The question is at which strain along [0001] under uniaxial stress the c-axis phonon-limited resistivity at 300 K of LaAl2Ge2 (P-3m1) reaches 79.6 μΩ cm, within 1.0 μΩ cm. Calculations with PBEsol in the unnamed plane-wave code answer it. Calculations are available only at -2, -1, 0, +1 and +2 %, so the answer must be chosen from these settings.

At 0 %, the starting point, the result is 86.8 μΩ cm.

The value is too high so far, and the direction of change is not yet known, so −1 % is tried next. The result is 94.8 μΩ cm.

A straight line through the last two runs reaches the target near +0.9 %. The nearest available setting, +1 %, gives 79.5 μΩ cm.

With this result inside the tolerance, the search stops.